## Picking one of the crystals that contain germanium by its maximum zone-centre phonon frequency without LO shift

Which of 12 crystals that contain germanium has a maximum zone-centre phonon frequency without LO shift of 635 cm⁻¹, within 20 cm⁻¹? The maximum zone-centre phonon frequency without LO shift is computed one candidate at a time with PET-MAD-S 1.6 in UPET 0.3.1.

The bulk modulus of every candidate is already known from previous calculations:

```
candidate,bulk modulus (GPa)
BaScGeF (P4/nmm),46.4
Ta2GeC (R-3m),165.0
Ge2SnPb3 (P3m1),42.1
Si12Ge3Sn (R3m),79.6
BaPd2GeP (P4mm),71.9
GaGeSn2 (Cm),55.5
W10Si5Ge (Fmm2),249.9
Si3Ge7 (R3m),71.3
Ge4Sn3Te7 (C2/m),39.6
Hf4PdPt3Ge4 (P-43m),151.1
GeSn4C (Imm2),60.1
Si4GeC5 (P3m1),202.8
```

Among crystals that contain germanium, those with a higher bulk modulus have mostly had a higher maximum zone-centre phonon frequency without LO shift in earlier results. That guides which candidate to try.

1. First candidate Ge2SnPb3, result 203 cm⁻¹.
2. Too low. A higher bulk modulus should help, so the next candidate is Ta2GeC, with a bulk modulus of 165.0 GPa. It gives 629 cm⁻¹.

It matches 635 cm⁻¹, which ends the search after two runs.